At which biaxial strain in the (001) plane does the maximum atomic spin moment of NaCrO2 (C2/m) come to 2.613 μB, within 0.005 μB? I answered this with calculations using PBEsol in VASP. Only -4.5, -3, -1.5 and 0 % can be used as settings.

At -4.5 %, the first calculation yields 2.572 μB. The value from the first run, taken at an end of the range, was too low. The settings left to try all lie on the same side of it. Of these, -1.5 % is next, with a result of 2.651 μB. A linear estimate from the last two points gives about -2.9 %, so I chose the nearest available setting, -3 %. This yields 2.614 μB. This falls within the tolerance, which ends the search after three runs.